Which of these 12 crystals of space group P-3m1 has a formation energy of -0.535 eV/atom, within 0.090 eV/atom? We calculate the formation energy one candidate at a time, using PBE in Quantum ESPRESSO.

From earlier calculations, the mean nearest-neighbour distance of every candidate is known. It is listed below.

```json
[
  {"candidate": "NaTi2O3", "mean nearest-neighbour distance (Å)": 2.150},
  {"candidate": "Zr2MoN3", "mean nearest-neighbour distance (Å)": 2.240},
  {"candidate": "Li2MgAg3", "mean nearest-neighbour distance (Å)": 2.766},
  {"candidate": "ScInCu2O4", "mean nearest-neighbour distance (Å)": 1.924},
  {"candidate": "HfSiO4", "mean nearest-neighbour distance (Å)": 1.751},
  {"candidate": "Nb2SiN3", "mean nearest-neighbour distance (Å)": 2.073},
  {"candidate": "AlGaCu2O4", "mean nearest-neighbour distance (Å)": 1.900},
  {"candidate": "InAuPd2", "mean nearest-neighbour distance (Å)": 2.774},
  {"candidate": "TaW2", "mean nearest-neighbour distance (Å)": 2.780},
  {"candidate": "ZrTa5C6", "mean nearest-neighbour distance (Å)": 2.244},
  {"candidate": "SrZn2N2", "mean nearest-neighbour distance (Å)": 2.251},
  {"candidate": "V4Ga2PN", "mean nearest-neighbour distance (Å)": 2.281}
]
```

In earlier results for crystals of space group P-3m1, mean nearest-neighbour distance and formation energy mostly rise together. A larger mean nearest-neighbour distance points to a higher formation energy. The next candidate is picked on that basis.

We start with Nb2SiN3. Result: -0.694 eV/atom.

Below target. Next candidate: NaTi2O3, whose mean nearest-neighbour distance is larger at 2.150 Å. Result: -2.423 eV/atom.

NaTi2O3 breaks the rule of thumb. Its result is further from the target, so the mean nearest-neighbour distance alone is not enough. The search continues. To bring the value up, the next candidate should have a larger mean nearest-neighbour distance. The choice is TaW2, at 2.780 Å, which gives -0.083 eV/atom.

Linear estimate from the last two results: mean nearest-neighbour distance near 2.658 Å. Closest remaining candidate: Li2MgAg3, at 2.766 Å. Result: -0.233 eV/atom.

The result is above target. We move to a smaller mean nearest-neighbour distance and pick V4Ga2PN (2.281 Å). Result: -0.527 eV/atom.

The target was -0.535 eV/atom. This crystal meets it, so the search stops.